## Search over pressure for a given mean nearest-neighbour distance in MnBr2 (C2/m)

The aim is to find the pressure at which the mean nearest-neighbour distance of MnBr2 (C2/m) comes to 2.6546 Å, within 0.0009 Å, using vdW-DF-C09 calculations in SIESTA 5.4.2. The accessible settings are limited to 0, 0.5, 1 and 1.5 GPa, and no intermediate values can be run.

At 0 GPa, the first run gives 2.6600 Å. So far the result is too high, and pressure usually brings the atoms closer together. This points to 0.5 GPa as the next setting, which yields 2.6540 Å. Here the result falls within the tolerance, which concludes the search.